Searching among crystals that contain oxygen for a chosen density

Calculations with PBE in Quantum ESPRESSO are used to identify which of 12 crystals that contain oxygen reaches a density of 3.20 g/cm³, within 0.20 g/cm³. The candidates are treated one at a time. Each candidate's mean atomic mass is known from the outset and appears in the table below.

| candidate | mean atomic mass (u) |
|---|---|
| LiNbTeO6 (R3) | 36 |
| LaVO4 (I4_1/amd) | 42 |
| LaLu2YO6 (P4/mmm) | 67 |
| LuYO3 (P3m1) | 62 |
| MgZnO2 (P4/mmm) | 30 |
| YScO3 (Pnma) | 36 |
| CsNiP3O9 (R3) | 31 |
| Ba2HfTiO6 (Pmm2) | 60 |
| ZrS2O6 (Pa-3) | 28 |
| CdCo2O3 (I-4m2) | 46 |
| Co2CuO4 (spinel) | 35 |
| CaLaSn2O6 (R32) | 51 |

Among crystals that contain oxygen, previous calculations indicate that a higher mean atomic mass usually goes with a higher density. This trend informs which candidate to examine next.

Calculated first, Ba2HfTiO6 has a density of 7.06 g/cm³.

Too high, then. Moving to a lower mean atomic mass leads to ZrS2O6 (28 u), for which the calculation returns 2.74 g/cm³.

The target should lie near a mean atomic mass of 31 u, by a straight line through the last two results. CsNiP3O9 has 31 u, the nearest value left. The calculation gives 3.08 g/cm³.

This crystal is therefore the one sought, and the search ends here.